For CdHgBr2Cl2 (P2_1/m), the question is which strain along [010] under uniaxial stress yields a volume per atom of 27.594 Å³ within 0.010 Å³. Calculations with PBE+D3(BJ), carried out in GPAW, provide the answer. It should be kept in mind that the calculations were restricted to -1.6, -0.8, 0, +0.8 and +1.6 %.

A first calculation at 0 % gives a value of 27.730 Å³. The current value is too high, and the physics offers a clear guide here: stretching a crystal usually gives it more volume. Following this, the search turns to −0.8 %, where the value is 27.663 Å³.

A straight line through the last two runs reaches the target at about −1.62 %. The nearest available setting is −1.6 %, which gives 27.588 Å³. The value falls within the tolerance, and the search stops here, having used three runs.

The runs discussed so far are gathered below, arranged in the sequence in which they were performed.

| strain (%) | volume per atom (Å³) |
|---|---|
| 0 | 27.730 |
| −0.8 | 27.663 |
| −1.6 | 27.588 |